### Search among crystals of space group P-6 for a given longitudinal speed of sound

One candidate at a time, SevenNet-0 calculations in SevenNet are used to find which of 11 crystals of space group P-6 reaches a longitudinal speed of sound of 5.246 km/s, to within 0.100 km/s.

Values of volume per atom for the candidates are known from earlier calculations and are given in the following table.

| candidate | volume per atom (Å³) |
|---|---|
| Ta2NbN3 | 11.6 |
| Hf3TaW2N6 | 11.7 |
| Ba2MgS3 | 38.9 |
| TiTaVN3 | 10.8 |
| Co3W3Si2Ge | 13.1 |
| Ta3Co3SiGe2 | 14.0 |
| NaY3TeSeS3 | 39.5 |
| TaNbVN3 | 11.0 |
| Ge3Sn3N8 | 14.9 |
| Ti3Co3Si2Ge | 13.2 |
| NaMgPt4 | 16.1 |

Earlier results for crystals of space group P-6 show that those with a larger volume per atom mostly have a lower longitudinal speed of sound. This trend, which holds for crystals of space group P-6, was used to guide the choice.

The search begins with NaY3TeSeS3, which gives 3.625 km/s.

Since the result is too low, NaMgPt4 follows, its volume per atom being smaller at 16.1 Å³. It gives 3.538 km/s.

Departure from the rule of thumb at NaMgPt4: the result moved away from the target. More than the volume per atom is involved. The search is continued. Since the result is too low, TiTaVN3 follows, its volume per atom being smaller at 10.8 Å³. It gives 6.535 km/s.

By the linear estimate, the volume per atom should be about 13.1 Å³. Nearest among the remaining crystals: Co3W3Si2Ge, 13.1 Å³, giving 5.205 km/s.

This result meets the target of 5.246 km/s, so the crystal sought has been found, after four runs.